Using MACE-MPA-0 in MACE, the maximum zone-centre phonon frequency without LO shift was computed candidate by candidate to find, among 15 crystals that contain chromium, one at 489.76 cm⁻¹ within 20.00 cm⁻¹. Earlier calculations had provided the bulk modulus for every candidate, as summarised in the following table.

| candidate | bulk modulus (GPa) |
|---|---|
| Nb3CrN4 (C2/m) | 260 |
| Cr5Mo3 (P4/mmm) | 280 |
| CrWMo2N4 (P3m1) | 409 |
| HfNbCr2N2 (P4mm) | 265 |
| CrAlCuSb (P2_1) | 72 |
| HfCrAlN3 (I4mm) | 237 |
| Ta2NbV2CrC4 (Pm) | 271 |
| TaCrMo2N4 (P3m1) | 357 |
| VCrCN (P4/mmm) | 282 |
| TiCrN2 (P6_3/mmc) | 224 |
| Zn2CrTe3 (Imm2) | 40 |
| Cr4InCuS8 (F-43m) | 82 |
| CrMoSiGe (P2_1) | 176 |
| TaCrWAsP2 (Cm) | 184 |
| Ta5CrC6 (Cmmm) | 352 |

The selection relied on a trend observed earlier for crystals that contain chromium: where the bulk modulus was higher, the maximum zone-centre phonon frequency without LO shift was mostly higher as well.

1. We began with CrMoSiGe, which gave 372.66 cm⁻¹.
2. To raise the result, we selected Nb3CrN4, whose bulk modulus of 260 GPa was higher, and obtained 486.05 cm⁻¹.

The search among crystals ended here, as this candidate matched the target within the tolerance.